Goal: find the strain along [100] under uniaxial stress that gives Mn2PBr (Cm) a uniaxial stress of -1.1 GPa, to within 0.1 GPa. Method: PBE in the unnamed code. Runs are possible only at -2, -1, +1 and +2 %.

First run: +2 %. Result: 1.1 GPa. The value so far is too high. Since more stretching needs more tensile stress, the next setting is -1 %. It gives -0.5 GPa. The linear estimate from the last two runs is about -2.1 %. We take -2 %, the closest available setting. The result is -1.1 GPa. The tolerance is met, and no further run is needed.